For Co2NiSi6 (P-3m1), we looked for the biaxial strain in the (0001) plane at which the density was 5.06 g/cm³, give or take 0.01 g/cm³. We ran PBE in VASP at one setting after another. We restricted ourselves to -3.6, -2.4, -1.2 and 0 %, because no calculations could be carried out at any other setting.

At 0 %, the first calculation gave 4.92 g/cm³. We were too low at this stage. Since stretching a crystal usually lowers its density, we moved to -1.2 %, on the side that should correct this. That run gave 5.00 g/cm³. A linear estimate from the last two runs put the target near -2.1 %. We used -2.4 %, the closest setting we could take, and obtained 5.06 g/cm³. The value lay within the tolerance, and the search was complete after three runs.